Which of the crystals of space group R3 has the wanted minimum direct gap

I search 11 crystals of space group R3 for a minimum direct gap of 0.46 eV, within 0.10 eV. Each candidate gets its own PBE calculation in GPAW. For the structures, I rely on relaxations done with LDA before the present calculations.

I start from the known mean atomic mass of the candidates, listed here.

| candidate | mean atomic mass (u) |
|---|---|
| Al2GaInS6 | 43.1 |
| Al2GaInSe6 | 71.2 |
| Zn2GeSnO6 | 41.8 |
| Fe3RuC4 | 39.6 |
| SrSc2TiO6 | 32.1 |
| Li2NbBiO6 | 41.2 |
| Al2GaInO6 | 33.5 |
| Sc3GaO6 | 30.1 |
| Ga3InO6 | 42.0 |
| Si3Ge3N8 | 29.6 |
| Li2NbSbO6 | 32.5 |

I let earlier results for crystals of space group R3 guide the choice. In those, the minimum direct gap is mostly smaller where the mean atomic mass is higher.

The first candidate is Al2GaInO6, with a minimum direct gap of 3.40 eV.

Since the result lies above the target, I pick Al2GaInSe6, whose mean atomic mass is higher at 71.2 u. It gives 0.55 eV.

This meets the target 0.46 eV within the tolerance, and the search ends with this crystal.